Candidates: 11 crystals of space group Pmmm. The maximum zone-centre phonon frequency without LO shift of each is calculated in turn with rigid-ion Morse in LAMMPS until one reaches 969.31 cm⁻¹ within 8.00 cm⁻¹.

Known volumes per atom of the candidates, from earlier calculations, are as follows.

```
candidate   volume per atom (Å³)
BaSrTiSnO6                 13.08
Si3SnO8                     9.22
Zr3GeO8                    12.03
Si3GeO8                     8.61
TiSiO4                      9.39
SrCaTiSnO6                 12.45
SiGe2SnO8                   9.78
BaSrZrSnO6                 14.17
Ti2SiSnO8                  10.32
TiSi2SnO8                   9.80
ZrGeO4                     11.25
```

Within crystals of space group Pmmm, earlier results link a larger volume per atom to a lower maximum zone-centre phonon frequency without LO shift in most cases. The selection relies on this.

BaSrTiSnO6 is calculated first. Its maximum zone-centre phonon frequency without LO shift is 751.41 cm⁻¹. Since the value falls short of the target, Si3GeO8 is chosen next for its smaller volume per atom of 8.61 Å³. Result: 1023.12 cm⁻¹. From a straight line through the two latest results, the target corresponds to a volume per atom of about 9.50 Å³. The next candidate is TiSiO4, at 9.39 Å³, with a result of 970.49 cm⁻¹. This crystal is the one sought. The search is complete.